Using UPET with PET-OMAD-S, candidates among 13 crystals that contain osmium are calculated one by one until one has a mean nearest-neighbour distance of 2.30 Å, within 0.03 Å. Already available for all candidates is the mean atomic mass:

```
candidate	mean atomic mass (u)
OsP2 (Pnnm)	84.06
OsSbSe (P2_1/c)	130.32
Cd2Os2O7 (Fd-3m)	65.21
Ga3Os (P4_2/mnm)	99.85
MgZrOs2C4 (P4mm)	68.00
TaAlOs2 (Heusler)	147.10
OsS2 (Pnnm)	84.78
Al4RuOs (Cmmm)	66.54
Mg2OsH6 (Fm-3m)	27.21
OsRe7 (P-6m2)	186.71
AlOs (CsCl type)	108.61
MgZn4GaOs2 (R-3m)	92.00
Nb3Os (Pm-3n)	117.24
```

Among crystals that contain osmium, a higher mean atomic mass mostly goes with a larger mean nearest-neighbour distance, according to earlier results. The choice follows this. For MgZrOs2C4, taken first, the mean nearest-neighbour distance is 1.78 Å. To bring the value up, TaAlOs2 is chosen (mean atomic mass 147.10 u, higher). Result: 2.67 Å. On a linear estimate, the required mean atomic mass is about 114.22 u. The nearest remaining crystal, Nb3Os with 117.24 u, gives 2.63 Å. Since the value is too high, a crystal with a lower mean atomic mass is chosen next. This is OsP2, with 84.06 u, and it gives 2.28 Å. This is the crystal that was looked for, so the search stops here.